The task is to identify, from 14 crystals of space group P3m1, a crystal whose maximum zone-centre phonon frequency without LO shift equals 699.1 cm⁻¹ within 30.0 cm⁻¹. I proceed candidate by candidate, calculating the maximum zone-centre phonon frequency without LO shift with GFN1-xTB in tblite.

The table below gives the mean nearest-neighbour distance for each candidate, as obtained in earlier calculations.

| candidate | mean nearest-neighbour distance (Å) |
|---|---|
| AlGa2In3P6 | 2.478 |
| AlIn2P3 | 2.487 |
| NbSi4Ge2C3 | 2.081 |
| Al4Ga2As5N | 2.312 |
| In6SbAs3P2 | 2.622 |
| NbWMo2Se8 | 2.550 |
| In3BN4 | 1.981 |
| Ge5C7 | 1.793 |
| Ge5SnC2 | 2.227 |
| Al5GaAs3P3 | 2.395 |
| GaIn3AsN3 | 2.224 |
| Al3Ga3SbP5 | 2.418 |
| GaIn5As5N | 2.498 |
| Al2Ga4As5P | 2.447 |

For crystals of space group P3m1, previous results indicate that the maximum zone-centre phonon frequency without LO shift is mostly lower when the mean nearest-neighbour distance is larger. This tells me which candidate to take next.

The first candidate is GaIn5As5N, with a maximum zone-centre phonon frequency without LO shift of 437.4 cm⁻¹.

This is too low, so I turned to a crystal with a smaller mean nearest-neighbour distance: Ge5SnC2, whose mean nearest-neighbour distance is 2.227 Å. It gives 706.4 cm⁻¹.

That matches the target of 699.1 cm⁻¹, and the search among the crystals is complete.